**Which of the crystals that contain tantalum reaches the wanted formation energy**

Among 15 crystals that contain tantalum, the one with a formation energy of -2.64 eV/atom, within 0.10 eV/atom, was sought by calculating one candidate after another with r2SCAN in the unnamed code. Previous calculations supply the volume per atom for all candidates, listed in the table that follows.

```
candidate  structure  volume per atom (Å³)
TaCuRhRu        P4mm                 14.18
Ta2NbP3        P-62c                 17.92
Ba2YTaO6        C2/m                 15.09
LiTaO2      P6_3/mmc                  9.48
TaNb2CN2        P3m1                 11.04
HfTa2SiC4       P3m1                 13.51
TaNb6         I4/mmm                 18.03
TaSi3C4         P3m1                 11.30
HfTa3O8       P4/mmm                 10.37
Ca2TaBiO6       Pmm2                 16.41
Ta2NbCN2        P3m1                 11.01
Ta3NbSe8        C2/m                 22.42
Ta3Al5        P4/mmm                 16.15
Mg2TaO3        P-3m1                  9.71
Ta2InMo      Heusler                 17.95
```

Since earlier results for crystals that contain tantalum mostly pair a larger volume per atom with a higher formation energy, candidates were chosen with this in mind.

The search begins with Ta2NbP3, which gives a formation energy of -0.47 eV/atom. To bring the value down, the search moves to a smaller volume per atom and takes TaNb2CN2 (11.04 Å³), which gives -1.01 eV/atom. Being too high, the result leads to LiTaO2, a candidate with a smaller volume per atom of 9.48 Å³. Its calculation gives -2.59 eV/atom. That matches -2.64 eV/atom within the tolerance, so this crystal is the one being looked for.